Our target is a density of 6.426 g/cm³, with a tolerance of 0.200 g/cm³. The candidates are 10 crystals that contain hafnium. We compute their densities one by one with MACE-MPA-0+D3(BJ) in MACE.

The mean atomic mass of each candidate is already known. It is listed below.

| candidate | mean atomic mass (u) |
|---|---|
| Ba2ZrHfO6 (P4/mmm) | 64.04 |
| CaHf2PbO6 (P4/mmm) | 70.03 |
| ZrHf2TiO8 (C222) | 52.01 |
| HfSnSe2S2 (P3m1) | 86.54 |
| NaHf2BiO6 (I-42m) | 68.49 |
| Hf2SnO6 (C222) | 63.52 |
| Zr3Hf3S2N6O (Cm) | 64.89 |
| Ba2ZrHfO6 (Fm-3m) | 64.04 |
| Hf4Si3GeO16 (P-43m) | 46.95 |
| HfSe2 (Pca2_1) | 112.14 |

Among crystals that contain hafnium, a higher mean atomic mass mostly goes with a higher density. This is known from earlier results. It helps us choose the next candidate.

We start with CaHf2PbO6. The calculation gives 8.383 g/cm³.

This is too high. So we choose a crystal with a lower mean atomic mass: ZrHf2TiO8, with 52.01 u. It gives 6.349 g/cm³.

The result agrees with the target 6.426 g/cm³ within the tolerance. The search ends with this crystal after two runs.